# Looking among crystals that contain molybdenum for one with a given formation energy

Which of these 9 crystals that contain molybdenum has a formation energy of −0.5476 eV/atom, give or take 0.0200 eV/atom? One candidate at a time, N12 calculations in VASP answer that.

Based on earlier calculations, the candidates have the following mean nearest-neighbour distance:

| candidate | structure | mean nearest-neighbour distance (Å) |
|---|---|---|
| W2Mo3 | I4/mmm | 2.72 |
| Ta2Mo3 | I4/mmm | 2.73 |
| ZrVMoN3 | Imm2 | 1.96 |
| Nb2Mo3 | I4/mmm | 2.73 |
| TaMo3N4 | P-3m1 | 2.15 |
| TiMo3N4 | P-3m1 | 2.13 |
| WMo3N4 | P-3m1 | 2.14 |
| ZrWMoN3 | Imm2 | 1.99 |
| ZrCrMoN3 | Imm2 | 1.94 |

Going by earlier results for crystals that contain molybdenum, those with a larger mean nearest-neighbour distance mostly have a higher formation energy. This guides which one to try.

First up is WMo3N4, which gives −0.3015 eV/atom. Too high. Moving to a smaller mean nearest-neighbour distance, the next candidate is ZrVMoN3 at 1.96 Å, giving −0.6724 eV/atom. The last two results, joined by a straight line, reach the target at a mean nearest-neighbour distance of about 2.02 Å. So next is ZrWMoN3, with 1.99 Å, giving −0.4166 eV/atom. So the search ends without a match. Going by the results so far and the rule that guided the search, the crystal we want should have a mean nearest-neighbour distance between 1.96 Å and 1.99 Å, but none of the untried candidates lies in that window. The closest I got was ZrVMoN3, at −0.6724 eV/atom.